Using PBE in GPAW, we search for the biaxial strain in the (001) plane that gives ZrHfGe2O8 (I-4) a density of 7.145 g/cm³, within 0.009 g/cm³. Calculations were possible only at -2.25, -1.5, -0.75 and 0 %.

The first run, at −2.25 %, gives 7.198 g/cm³. The value so far is too high. Since stretching a crystal usually lowers its density, the next setting should lie on the side that corrects this, so we try −0.75 %, which gives 7.080 g/cm³. Drawing a straight line through the last two results, we expect the target at about −1.58 %. The nearest setting we can use is −1.5 %. It gives 7.140 g/cm³. That is close enough to the target of 7.145 g/cm³, and the search stops after three runs.